At which biaxial strain in its plane does the work function of TaS2 (single layer) reach 5.902 eV, within 0.006 eV? Calculations with PBE in VASP 6.6.1 answer this. Only the values -2, -1, 0, +1 and +2 % can be sampled in the calculations.

The search begins at 0 %, which gives 5.916 eV. The value is too high. A second run, at −1 %, is needed to see which way to go. It gives 5.887 eV. No setting meets the target. The settings −1 % and 0 % are neighbours, and the target of 5.902 eV lies between their results. Neither result is within the tolerance. The closest is 0 %, with 5.916 eV. A straight line between the two results reaches the target at about −0.5 %.